Finding the biaxial strain in the (0001) plane at which NbPI (P-6m2) reaches a target density of states near the Fermi level

For NbPI (P-6m2), we look for the biaxial strain in the (0001) plane that gives a density of states near the Fermi level of 1.05 states/eV per atom within 0.01 states/eV per atom. Each run is a calculation with PBE+D3(BJ) in VASP. Each run must use one of the following settings: 0, +0.5, +1 and +1.5 %.

We begin at 0 % and obtain 0.92 states/eV per atom. An extreme setting was tried first. Its result falls short of the target, which leaves settings on one side only. Next: +1 %, with 1.02 states/eV per atom. From the last two runs, a linear estimate gives about +1.30 %. The next run is made at +1.5 %, the setting closest to it, with the result 1.07 states/eV per atom. No available setting meets the tolerance. The target of 1.05 states/eV per atom falls between the results for the neighbouring settings +1 % and +1.5 %, and the closest result is that of +1.5 %, namely 1.07 states/eV per atom. Linear interpolation between the two places the target at about +1.30 %.